Selecting among crystals of four elements by Young's modulus

To find which of 8 crystals of four elements has a Young's modulus of 54.48 GPa within 7.00 GPa, candidates are calculated singly with SevenNet-l3i5 in SevenNet.

Earlier calculations give the volume per atom for every candidate, as listed below.

<table>
<tr><th>candidate</th><th>structure</th><th>volume per atom (Å³)</th></tr>
<tr><td>HfTi2CN2</td><td>P-3m1</td><td>10.6</td></tr>
<tr><td>AlTlSeS</td><td>R3m</td><td>22.8</td></tr>
<tr><td>CdCu2SnO4</td><td>P-3m1</td><td>15.2</td></tr>
<tr><td>SrCaSn2O6</td><td>P4/mmm</td><td>13.7</td></tr>
<tr><td>Na4ZnTe2Cl2</td><td>I4/mmm</td><td>27.7</td></tr>
<tr><td>CaTi2PbO6</td><td>Pmm2</td><td>13.6</td></tr>
<tr><td>Na6ZnAlSn</td><td>C2/m</td><td>28.4</td></tr>
<tr><td>TiTa2RuO8</td><td>P2/m</td><td>11.5</td></tr>
</table>

Among crystals of four elements, a larger volume per atom has mostly gone with a lower Young's modulus in earlier results. The search uses this to pick the next candidate. SrCaSn2O6 comes first and gives a Young's modulus of 209.19 GPa. The target lies below this value, so AlTlSeS, at a larger volume per atom of 22.8 Å³, is calculated next: 54.20 GPa. This crystal satisfies the target, and no further candidates are needed.